Locating the biaxial strain in the (001) plane at which Ti2CuAg (P4mm) reaches a set Fermi velocity

At which biaxial strain in the (001) plane does the Fermi velocity of Ti2CuAg (P4mm) reach 3.68 ×10⁵ m/s, within 0.02 ×10⁵ m/s? We answer this with PBEsol calculations in VASP 6.6.1. The crystal structures had been relaxed with PBE before these calculations. The available runs cover -0.75, 0, +0.75 and +1.5 % and no other settings.

The search begins at 0 %, which gives 3.78 ×10⁵ m/s. This is too high, and one run does not show which way to go. A second run at −0.75 % gives 3.89 ×10⁵ m/s. A linear estimate from the last two runs puts the target near +0.68 %. We run at +0.75 %, the closest available setting, and obtain 3.67 ×10⁵ m/s. With this, the target is met and the search is complete.